One at a time, candidates from 14 films with (001) faces are calculated with rigid-ion Morse in LAMMPS, until one shows a surface energy of 1.465 J/m² within 0.050 J/m².

Earlier calculations provide the mean nearest-neighbour distance for all candidates, shown in the table.

<table>
<tr><th>candidate</th><th>crystal structure</th><th>film</th><th>mean nearest-neighbour distance (Å)</th></tr>
<tr><td>LiAlO2(001)</td><td>P4_12_12</td><td>11.0 Å</td><td>1.750</td></tr>
<tr><td>Sr2TiO4(001)</td><td>I4/mmm</td><td>6.3 Å</td><td>2.183</td></tr>
<tr><td>Mg4ZnO5(001)</td><td>Immm</td><td>22.1 Å</td><td>2.087</td></tr>
<tr><td>CaO(001)</td><td>rock salt</td><td>14.5 Å</td><td>2.387</td></tr>
<tr><td>ZnSnO3(001)</td><td>C2/m</td><td>5.8 Å</td><td>1.954</td></tr>
<tr><td>ZrTiO4(001)</td><td>P2/c</td><td>7.6 Å</td><td>1.936</td></tr>
<tr><td>ZrGeO4(001)</td><td>I4_1/a</td><td>10.7 Å</td><td>1.822</td></tr>
<tr><td>ZnSn2O5(001)</td><td>Cmcm</td><td>5.2 Å</td><td>1.936</td></tr>
<tr><td>ScAlO3(001)</td><td>Pnma</td><td>7.4 Å</td><td>1.919</td></tr>
<tr><td>SnO2(001)</td><td>Pbcn</td><td>5.2 Å</td><td>1.978</td></tr>
<tr><td>TiO2(001)</td><td>Pbcn</td><td>7.3 Å</td><td>1.878</td></tr>
<tr><td>Sc2SnO5(001)</td><td>Cmcm</td><td>10.4 Å</td><td>2.006</td></tr>
<tr><td>SiGeO4(001)</td><td>P2_1/c</td><td>4.7 Å</td><td>1.608</td></tr>
<tr><td>BaO(001)</td><td>rock salt</td><td>11.0 Å</td><td>2.751</td></tr>
</table>

Among films with (001) faces, a larger mean nearest-neighbour distance has mostly gone with a lower surface energy in earlier results, and the search uses this as a guide.

For the first candidate, ZnSnO3(001), the result is 1.066 J/m².

The value falls short of the target. Next is LiAlO2(001), which has a smaller mean nearest-neighbour distance (1.750 Å), and it gives 2.002 J/m².

A straight line through the last two results puts the target at a mean nearest-neighbour distance of about 1.867 Å. Among the crystals left, TiO2(001) comes nearest, at 1.878 Å, and gives 1.720 J/m².

The result is above the target. The next candidate, ZrTiO4(001), has a larger mean nearest-neighbour distance of 1.936 Å and gives 1.438 J/m².

That matches the target of 1.465 J/m², and the search stops with this crystal.